The question here is at which biaxial strain in its plane the mean nearest-neighbour distance of LaZrBr2 (single layer) reaches 2.9525 Å, within 0.0009 Å. Calculations with PBE in CP2K are used to answer it. Only the settings 0, +1.2, +2.4 and +3.6 % were available for the runs.

A first run is made at 0 % and gives 2.9465 Å. It is known that stretching a crystal usually moves its atoms apart. With the present value too low, the next run therefore uses +2.4 %, which yields 2.9586 Å. Drawing a straight line through the last two results puts the target at about +1.2 %, so the next run is at +1.2 %, the nearest setting available. It gives 2.9525 Å. Here the tolerance is met, and the search stops after three runs in total.

Gathered here, in order of execution, are all the runs discussed in the preceding paragraphs.

\begin{tabular}{lr}
\hline
strain (\%) & mean nearest-neighbour distance (Å) \\
\hline
0 & 2.9465 \\
2.4 & 2.9586 \\
1.2 & 2.9525 \\
\hline
\end{tabular}